Among 16 crystals of four elements, I searched for one with a band gap of 4.84 eV, within 0.20 eV. The calculations used GLLB-SC in GPAW 26.7.0, one candidate per run. Before these calculations, the structures were relaxed with PBEsol. The mean atomic mass is already known for each candidate. Here it is:

```json
[
  {"candidate": "MgCdSeS (P3m1)", "mean atomic mass (u)": 61.94},
  {"candidate": "ScNbPb2O6 (Amm2)", "mean atomic mass (u)": 64.83},
  {"candidate": "Zn3CdTeS3 (R3m)", "mean atomic mass (u)": 66.54},
  {"candidate": "ZrSnPb2O6 (Pmm2)", "mean atomic mass (u)": 72.03},
  {"candidate": "MgZnHgTe3 (Imm2)", "mean atomic mass (u)": 112.18},
  {"candidate": "BaTiB2O6 (R-3)", "mean atomic mass (u)": 30.28},
  {"candidate": "LiIn2CuTe4 (I-4)", "mean atomic mass (u)": 101.32},
  {"candidate": "Mg3ZnCd2Se6 (P1)", "mean atomic mass (u)": 69.75},
  {"candidate": "BaZr3Pb2O9 (Amm2)", "mean atomic mass (u)": 64.63},
  {"candidate": "ZnGa4CdO8 (F-43m)", "mean atomic mass (u)": 41.76},
  {"candidate": "Sr6BiSbN2 (Fm-3m)", "mean atomic mass (u)": 88.45},
  {"candidate": "Al8C4S3O (R3m)", "mean atomic mass (u)": 23.50},
  {"candidate": "Zn2BeHgTe4 (C2)", "mean atomic mass (u)": 106.35},
  {"candidate": "GaIn3As2P2 (Cm)", "mean atomic mass (u)": 78.25},
  {"candidate": "Mg3ZnSi4As8 (P1)", "mean atomic mass (u)": 53.13},
  {"candidate": "ScAl2GaO6 (R3)", "mean atomic mass (u)": 26.46}
]
```

The choice was guided by earlier results for crystals of four elements. In those, a higher mean atomic mass mostly came with a smaller band gap.

The first candidate is ScAl2GaO6. Its band gap comes out as 7.74 eV. The result is above the target. I moved to a crystal with a higher mean atomic mass, Zn3CdTeS3 with 66.54 u. It comes out at 0.76 eV. A straight line through the last two points suggests a mean atomic mass of about 43.11 u. So I took ZnGa4CdO8, at 41.76 u, the closest remaining match. That gives 3.96 eV. From the last two runs, a linear estimate gives a mean atomic mass of roughly 34.95 u. BaTiB2O6 has 30.28 u, the nearest of those left. The result is 4.87 eV. This is the one. The search among the crystals stops here.